Which of the point defects in crystals that contain tin has the wanted change in volume per atom

I search 12 point defects in crystals that contain tin for a change in volume per atom of 1.09 %, allowing 0.20 %. One candidate at a time, I compute the change in volume per atom with r2SCAN+D3(BJ) in VASP. Earlier calculations give the distance to the site's neighbours of each candidate, as listed below.

| candidate | crystal structure | defect | mean distance to neighbours (Å) |
|---|---|---|---|
| Sn4Se5S3 | Cm | Bi-doped, cell of 24 atoms | 2.774 |
| ZrSn3Se8 | P-3m1 | 4.17% I | 3.050 |
| HfSnSe4 | P-3m1 | I-doped, cell of 24 atoms | 2.960 |
| WSnSeS3 | P3m1 | P-doped, cell of 24 atoms | 2.436 |
| SnS2 | CdI2 type | N-doped, cell of 27 atoms | 2.199 |
| CdSnSb2 | I-42d | 25% In, +0.75% biaxial strain in the (001) plane | 2.813 |
| ZrSn3S8 | C2/m | 12.5% Sb | 2.913 |
| PtSnS4 | C2/m | Cl-doped, cell of 36 atoms | 2.641 |
| Sn2SeS3 | P3m1 | 25% Bi | 3.233 |
| GeSnSe4 | P2/m | Sb-doped, cell of 24 atoms | 2.718 |
| MoSnS4 | P-6m2 | 6.25% Cl | 2.792 |
| HfSnSeS3 | P3m1 | Cl-doped, cell of 24 atoms | 2.655 |

Among point defects in crystals that contain tin, a larger distance to the site's neighbours has mostly gone with a larger change in volume per atom in earlier results, and this guides my choice.

I begin with Cl-doped PtSnS4 and get a change in volume per atom of 0.03 %.

The result is below the target. Next I try Bi-doped Sn4Se5S3, whose distance to the site's neighbours is larger (2.774 Å), and obtain 1.26 %.

That is within tolerance: 1.26 % for Bi-doped Sn4Se5S3. I made two runs to get here.